**How the biaxial strain in the (001) plane controls the volume per atom of Ta5Pt3Si8 (Pm)**

Calculations with r2SCAN in VASP 6.6.1 are used to find a biaxial strain in the (001) plane for Ta5Pt3Si8 (Pm). At that setting, the volume per atom should equal 15.403 Å³ within 0.020 Å³. Calculations are available only at the following settings: 0, +0.75, +1.5 and +2.25 %.

We begin at +1.5 %. The result is 15.294 Å³. So far the result is too low. It is known that stretching a crystal usually gives it more volume. The search therefore moves to +2.25 %. The value there is 15.400 Å³. The target of 15.403 Å³ is thus met. The search required two runs.